At which share of Ga replaced by Al does Ga2O3 (C2/m) have a lattice parameter c of 5.865 Å, to within 0.009 Å? Calculations with PBE in VASP 6.6.1 are used to answer this. We can run the calculations at 0, 25, 50, 75 and 100 %, and at no other settings.

The search begins at 0 %, which gives 5.883 Å.
Starting from an end setting gave a result that is too high. The search therefore proceeds in the one direction left open, to 50 %, where the result is 5.765 Å.
Next, 25 % is chosen because it lies between 0 % and 50 %, whose results enclose the target. It gives 5.838 Å.
Neither 0 % nor 25 % is close enough, although these neighbouring settings give results on either side of 5.865 Å. Of the two, 0 % is closer, at 5.883 Å. A linear estimate between them reaches the target at roughly 10 %.